## Setting the pressure to reach a wanted melting point for PbS (rock salt)

The task: find the pressure at which PbS (rock salt) has a melting point of 1492.1 K, give or take 10.0 K. Each trial is a PBEsol calculation run in VASP 6.6.1. Melting was simulated with a machine-learned potential, and the result corrected to PBEsol. For this exercise, a calculation can be done at 0, 2, 4 and 8 GPa, but not in between or beyond these values.

As a starting point we take 0 GPa, which gives 1321.5 K. We began at one end of the range and got a value below the target. The search can only continue in one direction now. Trying 4 GPa gives 1595.2 K. Using a linear estimate through the last two points gives about 2.5 GPa. The nearest setting is 2 GPa, and there the value is 1487.2 K. This meets the target of 1492.1 K within the tolerance, which took three runs in all.